The aim here is to find the biaxial strain in its plane at which the minimum direct gap of Al5InTe3Se3 (single layer) reaches 1.415 eV, within 0.020 eV. This is done with calculations using PBEsol in VASP. Calculations can only be carried out at the following settings: 0, +1, +2 and +4 %.

The search starts at +1 %, where the result is 1.746 eV. This is too high, and one run alone does not show which way to go, so a second run is made at +4 %. It gives 1.411 eV. Since this lies within the tolerance, no further runs are needed. If the runs are interpolated, the setting for exactly 1.415 eV comes out as about +3.96 %.